For Al4C3 (R-3m), we look for the pressure at which the change in volume per atom equals −4.0 % to within 0.5 %. Each run uses PET-OMAD-S in UPET. The available runs cover 5, 10, 15 and 20 GPa and no other settings.

We start at 15 GPa and obtain −7.7 %. This is too low, and one run does not show which way to go. A second run at 5 GPa gives −2.9 %. The results at 5 GPa and 15 GPa bracket the target. A run at 10 GPa, between the two, yields −5.4 %. Neither 5 GPa nor 10 GPa meets the tolerance, although the target of −4.0 % lies between their results and the two settings are neighbours. The closest result is −2.9 %, from 5 GPa. Drawing a straight line between both results gives about 7.2 GPa for the target.

All runs so far are collected below in the order they were carried out.

| pressure (GPa) | change in volume (%) |
|---|---|
| 15 | −7.7 |
| 5 | −2.9 |
| 10 | −5.4 |